## Identifying a crystal with a specified ionisation energy among films that contain cadmium

The ionisation energy of 9 films that contain cadmium is calculated one candidate after another with r2SCAN+rVV10 in the unnamed code, until one is within 0.1 eV of 6.4 eV. The following table gives the band gap of every candidate. These values come from earlier calculations.

```
candidate	crystal structure	film	band gap (eV)
BeCdTeSe(11-20)	P3m1	12.5 Å	2.0
CdO(001)	rock salt	18.8 Å	0.2
MgCdS2(11-20)	P3m1	6.1 Å	3.0
CdPbTe2(11-20)	R-3m	6.7 Å	0.3
Ba4CdHgSn2(10-10)	R-3m	3.5 Å	0.2
CdSO4(100)	Pmn2_1	13.0 Å	3.6
BeCdSn2P4(100)	I-4	14.2 Å	0.2
CdPbSeS(11-20)	R3m	8.3 Å	2.0
CdS(11-20)	wurtzite	10.3 Å	2.2
```

The choice was guided by earlier results for films that contain cadmium, in which a larger band gap mostly comes with a higher ionisation energy.

Starting with BeCdSn2P4(100), the calculated ionisation energy is 4.9 eV. The result is too low, so a crystal with a larger band gap is chosen next: BeCdTeSe(11-20), with 2.0 eV. It gives 5.7 eV. A straight line through the last two results puts the target at a band gap of about 3.6 eV. Of the crystals left, CdSO4(100) comes nearest, at 3.6 eV, and gives 7.9 eV. From the last two results, a linear estimate gives roughly 2.5 eV for the band gap. The candidate left that comes nearest is CdS(11-20) (2.2 eV). It gives 6.3 eV. This crystal is therefore the one that was looked for.